The search covers 9 crystals that contain sulfur, with a target effective electron mass of 0.194 mₑ and a tolerance of 0.010 mₑ. The effective electron mass of one candidate at a time is calculated with GLLB-SC in GPAW. Structural relaxation preceded these calculations and was carried out with PBEsol.

The minimum direct gap of each candidate is known from earlier calculations and is listed below.

| candidate | structure | minimum direct gap (eV) |
|---|---|---|
| Zn4TeSe2S | Pmm2 | 2.041 |
| ZnAl2S4 | spinel | 4.030 |
| MgCu2SnS4 | I-4 | 1.507 |
| Zn3Se2S | P3m1 | 2.539 |
| Li2S | antifluorite | 7.045 |
| MgZn2SeS2 | P3m1 | 3.253 |
| BeS | zinc blende | 7.483 |
| CdPbS2 | P-4m2 | 2.535 |
| Cd3TeSeS | Cm | 1.291 |

As a guide, earlier data on crystals that contain sulfur show that the effective electron mass is mostly larger for those whose minimum direct gap is larger.

For Li2S, the first candidate, the effective electron mass comes out as 0.422 mₑ. Since the value exceeds the target, a crystal with a smaller minimum direct gap is chosen next. This is Zn3Se2S, at 2.539 eV, which gives 0.152 mₑ. A linear estimate based on the last two results points to a minimum direct gap of about 3.240 eV, and MgZn2SeS2, the nearest remaining candidate at 3.253 eV, yields 0.202 mₑ. This crystal therefore meets the criterion, and the search stops after three runs.